### A wanted change in volume per atom for Sb2Te2S (Cm) by adjusting the pressure

Sought: the pressure that brings the change in volume per atom of Sb2Te2S (Cm) to -5.56 %, within 0.40 %. Each run uses r2SCAN+D3(BJ) in VASP 6.6.1. The choice is limited to 1.5, 3, 4.5 and 6 GPa, since calculations are possible at these settings and at no others.

A first run at 4.5 GPa yields -12.36 %. The value is too low. One run gives no direction, so the next run is at 3 GPa, giving -9.52 %. A linear estimate puts the target at roughly 0.9 GPa, so the next run is at 1.5 GPa, the closest setting. It gives -5.75 %. This is within the tolerance. The search is complete after three runs.